The question addressed here is which strain along [11-20] under uniaxial stress gives Hf2TiNb3N6 (P3m1) a volume per atom of 10.597 Å³, with a tolerance of 0.009 Å³. The answer is obtained from PET-OMAD-S calculations in UPET. Calculations are available only at the following settings: -1.5, 0, +1.5 and +3 %.

The first run, at -1.5 %, gives 10.538 Å³. The present value is too low. As stretching a crystal usually gives it more volume, the appropriate next setting is +1.5 %. The calculation at this setting gives 10.662 Å³.

A straight line through the last two runs reaches the target at about -0.1 %. The nearest available setting is 0 %, which gives 10.598 Å³. This is sufficiently close to 10.597 Å³, and the search concludes at this point.